# Searching among crystals that contain thallium for a given minimum direct gap

The task is to find, among 11 crystals that contain thallium, a crystal with a minimum direct gap of 4.24 eV, to within 0.08 eV. Each candidate is calculated separately with HSE06 in VASP.

For every candidate, the mean nearest-neighbour distance is already known from earlier calculations. Here they are.

| candidate | structure | mean nearest-neighbour distance (Å) |
|---|---|---|
| TlSbF8 | Amm2 | 1.985 |
| KTlO | C2/m | 2.449 |
| TlCl | rock salt | 3.256 |
| TlPbBr3 | R-3c | 3.071 |
| TlPbBr3 | Pnma | 3.110 |
| TlPbBr3 | I4/mcm | 3.099 |
| MgZrTlIr | F-43m | 2.866 |
| NbTlF8 | Amm2 | 1.986 |
| TlPbBr3 | cubic perovskite | 3.202 |
| VTlF8 | Amm2 | 1.900 |
| TaTlF8 | Amm2 | 1.991 |

In earlier results for crystals that contain thallium, crystals with a larger mean nearest-neighbour distance mostly show a smaller minimum direct gap. The choice of candidate follows this trend. The search opens with TlPbBr3 (Pnma), whose minimum direct gap turns out to be 3.70 eV. Too low. To bring the value up, we move to a smaller mean nearest-neighbour distance. The next candidate is MgZrTlIr with 2.866 Å, and it gives 1.62 eV. The result for MgZrTlIr moved away from the target, against the rule of thumb. So the mean nearest-neighbour distance is not all that matters. The search goes on. We are below the target, so the next crystal should have a smaller mean nearest-neighbour distance. VTlF8 fits, with 1.900 Å, and gives 4.19 eV. That value is near enough to the target, and we stop here with this crystal.